Task: find the pressure at which the lattice parameter a of HfB2 (P6/mmm) reaches 3.0687 Å, within 0.0030 Å. Calculations with PET-OMAD-S in UPET answer this. Runs are possible only at 0, 4, 8, 12 and 16 GPa.

Run one: 8 GPa, giving 3.0947 Å. Current value: too high. It is known that pressure usually shortens the lattice parameters. Accordingly, 16 GPa comes next and gives 3.0677 Å. This lies within the tolerance. Done in two runs.